## Finding the share of In replaced by Al that gives SrInSn (P6_3/mmc) a chosen lattice parameter c

The question: at which share of In replaced by Al does the lattice parameter c of SrInSn (P6_3/mmc) reach 18.8225 Å, within 0.0050 Å? Calculations with r2SCAN in VASP 6.6.1 answer it. Only the settings 0, 25, 50, 75 and 100 % are open to us.

We begin at 0 %. The result is 18.8837 Å.

The search starts at the edge of the range of settings. That first value is already too high. So every remaining candidate lies on one side. Next comes 50 %. The result is 18.8246 Å. That result is close enough to the target of 18.8225 Å. The search stops here.